To find a density of 5.003 g/cm³, within 0.100 g/cm³, among 8 crystals that contain phosphorus, I ran HSE06 calculations in the unnamed code for one candidate after another.

The candidates and their known mean atomic masses are as follows.

<table>
<tr><th>candidate</th><th>mean atomic mass (u)</th></tr>
<tr><td>In6Bi2Sb3P (Cm)</td><td>125</td></tr>
<tr><td>CuSiP2 (I-42d)</td><td>38</td></tr>
<tr><td>AlP (P6_3/mmc)</td><td>29</td></tr>
<tr><td>Zn2Sn2Sb3P (C2)</td><td>96</td></tr>
<tr><td>Ga6SbAsP4 (C222)</td><td>62</td></tr>
<tr><td>ZnSnSbP (Cc)</td><td>84</td></tr>
<tr><td>AlP (NiAs type)</td><td>29</td></tr>
<tr><td>Al2AsP (P-3m1)</td><td>40</td></tr>
</table>

The choice of the next candidate is guided by earlier results for crystals that contain phosphorus, in which a higher mean atomic mass mostly coincided with a higher density.

1. The calculation for Zn2Sn2Sb3P, the first candidate, gives 5.433 g/cm³.
2. That is too high, so the next candidate should have a lower mean atomic mass: ZnSnSbP, at 84 u. It gave 5.207 g/cm³.
3. A linear estimate from the last two points places the target near a mean atomic mass of 73 u. The closest remaining candidate is Ga6SbAsP4, at 62 u, which yielded 4.628 g/cm³.

I have to report that the search did not turn up the crystal. From the data collected so far, and following the selection rule, its mean atomic mass ought to lie between 62 u and 84 u. No candidate that has not yet been tried sits in that window. For reference, the closest result was 5.207 g/cm³ for ZnSnSbP.